Determination of the shear strain between [001] and [100] at which Si4Ge5Sn (Imm2) attains a target band gap

The aim was to find the shear strain between [001] and [100] for which the band gap of Si4Ge5Sn (Imm2) equals 0.250 eV to within 0.005 eV. To this end, GFN1-xTB calculations were run with tblite 0.8.0. The accessible settings are restricted to 0, +1.5, +3 and +4.5 %, and no runs are possible at any other value.

The search was started at +1.5 %. The result was 0.279 eV.
With the value above the target and only one run available, a second point was required. At +3 %, 0.251 eV was obtained.
This lies within the tolerance, and the search is ended.